GeAs2Te2S2 (Cm) and the pressure needed for a target lattice parameter c

This search asks which pressure gives GeAs2Te2S2 (Cm) a lattice parameter c of 10.67 Å, to within 0.02 Å. Each step is a PBEsol calculation in GPAW 26.7.0. Each candidate setting must come from this list: 0, 2, 4 and 6 GPa.

Starting at 0 GPa, we get 11.17 Å. The value so far is too high. Since pressure usually shortens the lattice parameters, the next run moves to 4 GPa, which gives 10.79 Å. A linear estimate places the target around 5.3 GPa. We take the nearest setting, 6 GPa, and obtain 10.68 Å. This result lies close enough to the target of 10.67 Å, and the search ends after three runs.